**Search over biaxial strain in the (100) plane for a target maximum atomic spin moment of BaCaMn2Bi4 (P4mm)**

For BaCaMn2Bi4 (P4mm), the question is which biaxial strain in the (100) plane gives a maximum atomic spin moment of 3.604 μB within 0.005 μB. Each run is a PBEsol calculation in VASP. The answer is limited to the computed settings, which are -2, -1, 0, +1 and +2 %.

The first run, at +2 %, gives 3.699 μB. Because the first run, at the end of the range, gave too high a value, all remaining candidates lie on one side. The next is +1 %, with a result of 3.667 μB. A linear estimate through the last two points gives about -1.0 %, so the next run is at -1 %. It yields 3.617 μB.

Right direction, not far enough: the next run is at -2 %, giving 3.601 μB. The result meets the target of 3.604 μB within the tolerance. The search is complete. The runs, interpolated, place exactly 3.604 μB near -1.81 %.